Screening crystals that contain carbon for a target density

Sought is the one among 11 crystals that contain carbon whose density equals 4.8 g/cm³ within 0.1 g/cm³. Each candidate is calculated in turn with AM05 using SIESTA 5.4.2.

Already available for all candidates is the mean atomic mass, listed here.

| candidate | mean atomic mass (u) |
|---|---|
| VC (rock salt) | 31 |
| TiSiC2 (P6_3mc) | 25 |
| SiC (zinc blende) | 20 |
| Zr8SiCN6 (C2/m) | 53 |
| Na6TeC (R-3m) | 35 |
| Ge4SnC (Cm) | 70 |
| SiC (wurtzite) | 20 |
| CdCN2 (R-3m) | 38 |
| In4C3 (R-3m) | 71 |
| ZrHfCN (P-6m2) | 74 |
| Ti4CN (I-4m2) | 36 |

In earlier results for crystals that contain carbon, those with a higher mean atomic mass were mostly the ones with a higher density. This is used to pick the next candidate.

Starting with SiC (zinc blende), the calculation gives 3.2 g/cm³.

Too low. Moving to a higher mean atomic mass, the next choice is Ti4CN (36 u), which yields 4.7 g/cm³.

This is the crystal that was looked for, and the search ends here.